The density of InCuO2 (P3m1) is to reach 6.39 g/cm³, within 0.01 g/cm³, by a suitable choice of strain along [0001] under uniaxial stress. Calculations with PET-OMAD-S in UPET find it. Only the settings 0, +1, +2 and +3 % can be used for runs.

We begin at +2 % and obtain 6.35 g/cm³. Because stretching a crystal usually lowers its density, a result that is too low calls for 0 % next. It gives 6.42 g/cm³. A straight line through the last two runs reaches the target at about +0.9 %. The nearest available setting is +1 %, which gives 6.39 g/cm³. The result meets the target 6.39 g/cm³ within the tolerance, so no further run is needed.

The table below collects each run in turn, from first to last.

```
strain (%)  density (g/cm³)
2                      6.35
0                      6.42
1                      6.39
```